### Solving for strain along [0001] under uniaxial stress: the minimum direct gap of GaP (wurtzite)

The task: find the strain along [0001] under uniaxial stress at which GaP (wurtzite) has a minimum direct gap of 1.15 eV, to within 0.01 eV. We compute with PBEsol in VASP 6.6.1. Only -2.4, -1.6, -0.8 and 0 % are available as settings for the runs.

The search begins at -2.4 %, which gives 1.05 eV. We start at the end of the available settings, and the value comes out too low. The remaining settings all lie on one side, so we take -1.6 % next and find 1.14 eV. The result meets the target 1.15 eV within the tolerance, and we stop here after two runs.